### Finding the biaxial strain in the (010) plane that sets the band gap of AlGa2As2P (Imm2)

We ask at which biaxial strain in the (010) plane the band gap of AlGa2As2P (Imm2) reaches 1.599 eV, within 0.050 eV. HSE06@PBE calculations in GPAW 26.7.0 answer this. The crystal structures were relaxed with PBEsol beforehand. Calculations are available only at -3, -2, -1 and 0 %.

We start at −1 %. This gives 1.933 eV. This exceeds the target. A single run gives no direction. At −3 %, the result is 1.455 eV. A straight line through the last two runs reaches the target at about −2.4 %. The nearest available setting is −2 %. It gives 1.713 eV. Between the neighbouring settings −3 % and −2 %, the result passes through the target of 1.599 eV. Neither setting is within the tolerance. The nearest result is 1.713 eV at −2 %. By linear interpolation, the target would be reached at about −2.4 %.